Our goal is to find, among 10 crystals that contain palladium, a crystal with a mean nearest-neighbour distance of 2.61 Å, to within 0.02 Å. The mean nearest-neighbour distance is calculated with PBEsol in VASP, one candidate at a time. Here is the mean atomic mass of each candidate, known before the search starts.

```
candidate       structure  mean atomic mass (u)
Fe2Ni3Pd3              Pm                  75.9
ScPd2Sn           Heusler                  94.1
HfPdPb       half-Heusler                 164.0
CoPd3              P4/mmm                  94.5
Fe3CoPd3             I4mm                  78.0
GaAuPd2          P4_2/mmc                 119.9
ScPdSi               Pnma                  59.8
PdWMoSi3             Amm2                  78.4
TiNi2PdSi4             Pm                  48.0
CoNi5Pd2Si8            Pm                  49.4
```

We can use a trend from earlier results: among crystals that contain palladium, the mean atomic mass and the mean nearest-neighbour distance mostly rise together. So when the mean nearest-neighbour distance should be larger, we pick a candidate whose mean atomic mass is higher. We start with ScPdSi, and its mean nearest-neighbour distance comes out as 2.57 Å. As the result falls short of the target, Fe2Ni3Pd3, with a higher mean atomic mass of 75.9 u, is calculated next and gives 2.51 Å. With Fe2Ni3Pd3 we actually got further from the target, which the rule of thumb didn't predict. Clearly the mean atomic mass doesn't decide everything. With the value below the target, CoPd3 is tried next for its higher mean atomic mass of 94.5 u. The result is 2.60 Å. That settles it: this is the crystal we were looking for, found after three runs.